The aim here is to find at which biaxial strain in the (100) plane the minimum direct gap of K2BaSnO4 (C2/m) comes to 1.76 eV, within 0.01 eV. I answer this with PBE calculations in CP2K 2026.2. I took the crystal structures from earlier relaxations performed with PBEsol. Calculations can be carried out only at the following settings: 0, +1.2, +2.4 and +3.6 %.

I started the search at 0 %, which gave 1.78 eV. Starting from an extreme setting gave a value that was too high. With every remaining setting on one side, +2.4 % was tried next, and the result was 1.66 eV. Since the results at 0 % and +2.4 % bracket the target, I chose +1.2 %, which lies between them. It gave 1.72 eV. Neither 0 % nor +1.2 % brought the result within the tolerance, although these adjacent settings bracket the target of 1.76 eV. The best of the two is 0 %, at 1.78 eV. By linear interpolation, the target would be met at approximately +0.4 %.

Below, each of the runs described above appears in the order in which I performed it.

| strain (%) | minimum direct gap (eV) |
|---|---|
| 0 | 1.78 |
| 2.4 | 1.66 |
| 1.2 | 1.72 |